The aim is to find the pressure at which the density of ScZnInO4 (R3m) reaches 5.53 g/cm³, within 0.01 g/cm³. Calculations with MACE-MPA-0 in MACE are used to answer this. At settings other than 0, 2, 4 and 8 GPa, no runs could be done.

At 4 GPa, the first calculation gives 5.39 g/cm³. Up to this point the value was too low. It is known that pressure raises the density, so the search moved to 8 GPa and obtained 5.53 g/cm³. The difference from the target is within the tolerance, and the search was complete after two runs.